# Matching a chosen maximum zone-centre phonon frequency without LO shift within a set of crystals that contain aluminium

This search goes through 11 crystals that contain aluminium looking for a maximum zone-centre phonon frequency without LO shift of 643.93 cm⁻¹ within 20.00 cm⁻¹. The maximum zone-centre phonon frequency without LO shift of each candidate comes from a separate PET-OMat-S calculation in UPET.

We already have the mean atomic mass of all candidates. Here it is:

```
candidate   structure  mean atomic mass (u)
Al2Pt          I4/mmm                  83.0
Al2Ni5Pd       I4/mmm                  56.7
AlGa4InSb6         Cm                  95.9
AlInAsP          Pmm2                  61.9
NbAl6W           Cmmm                  54.8
TiAl2CoPt2       Amm2                  91.8
AlBAsN           P3m1                  31.7
TiAl2CoCu2       Amm2                  48.0
La3ScAl2O9     P4/mmm                  44.0
Y3AlIn2N6        P31m                  50.6
LaYAl2Si2        Imm2                  56.3
```

Previous results for crystals that contain aluminium show maximum zone-centre phonon frequency without LO shift mostly decreasing as mean atomic mass increases, so the candidates are chosen with that in mind.

First up is AlBAsN. The calculation gives a maximum zone-centre phonon frequency without LO shift of 811.65 cm⁻¹.

Too high, so we pick a candidate with a higher mean atomic mass. Y3AlIn2N6 has 50.6 u and gives 645.66 cm⁻¹.

Since the value is within the tolerance, this is the crystal the search was meant to find.